To identify the isotropic strain giving a volume per atom of 24.15 Å³ (tolerance 0.07 Å³) for Cd (hcp), we performed PBE calculations in the unnamed plane-wave code at several settings. Runs are available at -3, -2.5, -1.5, -1, -0.5, 0, +0.5, +1, +1.5, +2, +2.5 and +3 % and at no other settings.

The initial setting of 0 % results in 22.89 Å³. Given that a stretched lattice has more volume per atom, and that the value found so far is too low, the search continues at +3 %. The result there is 25.01 Å³. The last two values, joined by a straight line, point to about +1.78 %. Since +2 % is the closest available setting, it was used next and gives 24.29 Å³. Since the target is bracketed by the runs at 0 % and +2 %, the next calculation was made at +1 %, within this interval, and yields 23.58 Å³. The results at +1 % and +2 % enclose the target. A run at the intermediate setting +1.5 % gives 23.93 Å³. Between the neighbouring settings +1.5 % and +2 % the result passes through the target of 24.15 Å³, but neither setting itself comes within the tolerance. The best available result is therefore that for +2 %, 24.29 Å³. On a linear interpolation, the target corresponds to about +1.81 %.